# Finding a given lattice parameter c among crystals with the wurtzite structure

Goal: a lattice parameter c of 5.278 Å, within 0.100 Å, among 10 crystals with the wurtzite structure. Method TM, program VASP, one crystal per run. Candidates with their known mean atomic mass:

| candidate | mean atomic mass (u) |
|---|---|
| HgSe | 139.78 |
| HgTe | 164.09 |
| InAs | 94.87 |
| BeO | 12.51 |
| InSb | 118.29 |
| HgS | 116.33 |
| BSb | 66.28 |
| BP | 20.89 |
| AlSb | 74.37 |
| AlN | 20.49 |

Previous results for crystals with the wurtzite structure: higher mean atomic mass, mostly larger lattice parameter c. Used to order the candidates.

1. Run 1, HgTe: lattice parameter c 7.566 Å.
2. Above target. The next candidate, AlSb, has a lower mean atomic mass of 74.37 u and returns 7.137 Å.
3. Too high, so the search moves to a lower mean atomic mass. BeO, with 12.51 u, gives 4.381 Å.
4. From the last two results, linearly, target at mean atomic mass ≈ 32.64 u. BP comes closest with 20.89 u and gives 5.264 Å.

That meets the target of 5.278 Å, so this crystal is the one looked for. Stopped after four runs.